This search goes through 9 single layers to find an effective hole mass of 0.484 mₑ, within 0.100 mₑ. We calculate the effective hole mass with r2SCAN+rVV10 in VASP 6.6.1 for one crystal at a time. Earlier calculations give the band gap of each candidate, as the following table lists.

| candidate | band gap (eV) |
|---|---|
| Mo2TeS3 | 1.48 |
| Hg2MoO4 | 2.70 |
| SnSb2Te2Se2 | 0.57 |
| WMoTe4 | 1.17 |
| ZnGeSn2O4 | 2.71 |
| Sn2SeS3 | 1.44 |
| ZrNCl | 2.20 |
| Ge2Sb4Te5Se3 | 0.75 |
| Ga3In3Te2Se4 | 1.83 |

Earlier results for single layers show that those with a larger band gap mostly have a larger effective hole mass, and this guides the choice of the next candidate.

A first calculation for Ge2Sb4Te5Se3 yields 0.344 mₑ.

Too low, so we pick a crystal with a larger band gap, namely WMoTe4 at 1.17 eV. It yields 0.496 mₑ.

With this result, the search has found the crystal it needs.